For Ge2SnO6 (C2), we search for the biaxial strain in the (001) plane that gives a strain normal to the plane of -1.096 % within 0.100 %, using r2SCAN in VASP. A run is possible at -2.4, -1.2, +1.2 and +2.4 %, and at no setting in between or beyond.

At +1.2 %, the first calculation yields -0.604 %.
The current value is too high, and a crystal that is stretched in a plane usually gets thinner across it. The search therefore continues with +2.4 %, where it finds -1.155 %.
That matches the target of -1.096 % within the tolerance, and the search ends after two runs.
Between the runs, interpolation reaches exactly -1.096 % at roughly +2.27 %.